# Matching a wanted elastic constant C44 within crystals that contain oxygen

The target is an elastic constant C44 of 61.05 GPa, within 2.00 GPa. The candidates are 11 crystals that contain oxygen. Each is calculated in turn with PBEsol in VASP 6.6.1. Each candidate's formation energy was calculated before. The values are listed here.

```
candidate          formation energy (eV/atom)
InAuO2 (P6_3/mmc)                     −1.0359
YGaO3 (P3m1)                          −2.6361
Li2TaSbO6 (R3)                        −2.2835
SrZrSeO2 (P4/mmm)                     −2.6026
CaLi2PbO4 (I-42m)                     −1.8794
KClO3 (R3m)                           −0.8466
YTaSiGeO8 (I-4m2)                     −2.7695
KLi2AsO4 (I-42m)                      −1.8844
LuScAlInO6 (R3)                       −2.9428
Mg2GeO4 (I-42d)                       −2.3798
BaCaZr2O6 (Fm-3m)                     −3.3056
```

Earlier results for crystals that contain oxygen show a pattern. Those with a higher formation energy mostly have a lower elastic constant C44. This guides the choice.

First candidate: LuScAlInO6, with an elastic constant C44 of 75.24 GPa. The value is too high. We choose YGaO3, whose formation energy is higher, at −2.6361 eV/atom. It returns 61.67 GPa. The result meets 61.05 GPa. So this crystal is the answer.